We seek, among 10 crystals of space group P1, a crystal whose band gap is 0.849 eV to within 0.100 eV. Each candidate is calculated in turn using HSE03 in VASP 6.6.1. All structures had been relaxed with r2SCAN before these calculations were made.

The mean atomic mass is already known for each candidate:

| candidate | mean atomic mass (u) |
|---|---|
| Zr2HfTiO8 | 45 |
| Al3Ga2InSb6 | 89 |
| AlGa2In3Sb6 | 103 |
| Ga3InS6 | 52 |
| ScAl6Ga4InN12 | 32 |
| AlGaInSb3 | 96 |
| ZnCd4HgSe5S | 95 |
| GaIn3S6 | 61 |
| ZnCu2GeTeSe3 | 79 |
| AlGa6InN8 | 42 |

In earlier results for crystals of space group P1, crystals with a higher mean atomic mass mostly have a smaller band gap. This rule, which applies to crystals of space group P1, directs the search.

Start with ScAl6Ga4InN12. The result is 3.730 eV.

The value exceeds the target, so the choice moves to a higher mean atomic mass. Al3Ga2InSb6 (89 u) gives 1.029 eV.

Drawing a straight line through the last two points gives a target mean atomic mass of about 93 u. The candidate closest to this is ZnCd4HgSe5S, with 95 u. It yields 1.220 eV.

The rule of thumb fails for ZnCd4HgSe5S: its result is further from the target. The mean atomic mass does not account for everything, so the search goes on. To lower the result, AlGa2In3Sb6 is taken next, with a higher mean atomic mass of 103 u. It gives 0.558 eV.

From the last two results, a linear estimate gives a mean atomic mass of roughly 99 u. Among the candidates left, AlGaInSb3 is nearest with 96 u. The result is 0.898 eV.

The search therefore ends with this crystal.